**Finding the share of In replaced by Al that gives In4BP5 (Cm) a chosen mean nearest-neighbour distance**

At which share of In replaced by Al does the mean nearest-neighbour distance of In4BP5 (Cm) come to 2.33 Å, within 0.01 Å? Calculations with r2SCAN in VASP answer this. Runs are available only at the following settings: 0, 25, 50, 75 and 100 %.

Starting at 75 %, the calculation gives 2.24 Å. The value is below the target, and a single run cannot tell the direction. A second run at 50 % gives 2.25 Å. That moved in the right direction, though not far enough. The next run, at 0 %, gives 2.33 Å. That falls within the tolerance, which completes the search in three runs.